Question: which of 13 crystals of three elements has an effective electron mass of 0.477 mₑ, within 0.010 mₑ? Method: PBE+D3 in SIESTA, one candidate per run. Below is the band gap for every candidate. These values were calculated earlier.

<table>
<tr><th>candidate</th><th>band gap (eV)</th></tr>
<tr><td>LiInO2 (I4_1/amd)</td><td>1.9</td></tr>
<tr><td>Mg4CBr4 (I4/mmm)</td><td>1.0</td></tr>
<tr><td>K3LiBr4 (Pm-3m)</td><td>4.1</td></tr>
<tr><td>MgZnSe2 (R3m)</td><td>1.8</td></tr>
<tr><td>KLiBr2 (P4/mmm)</td><td>4.1</td></tr>
<tr><td>Rb4ClF3 (Pm-3m)</td><td>5.0</td></tr>
<tr><td>MgHgS2 (P-4m2)</td><td>1.3</td></tr>
<tr><td>ZnSiN2 (Pna2_1)</td><td>3.6</td></tr>
<tr><td>La2TeS2 (I4/mmm)</td><td>1.0</td></tr>
<tr><td>Na2CO3 (C2/m)</td><td>4.1</td></tr>
<tr><td>HgPbSe2 (P3m1)</td><td>0.6</td></tr>
<tr><td>MgSnO2 (P4mm)</td><td>1.4</td></tr>
<tr><td>BaIF (P4/nmm)</td><td>4.2</td></tr>
</table>

Earlier data on crystals of three elements link the band gap to the effective electron mass. A larger band gap there mostly means a larger effective electron mass. This directs the search. The first candidate is K3LiBr4. Its effective electron mass comes out at 0.445 mₑ. Too low. BaIF is chosen next for its larger band gap of 4.2 eV. The result is 0.479 mₑ. This crystal is the one sought. The search ends.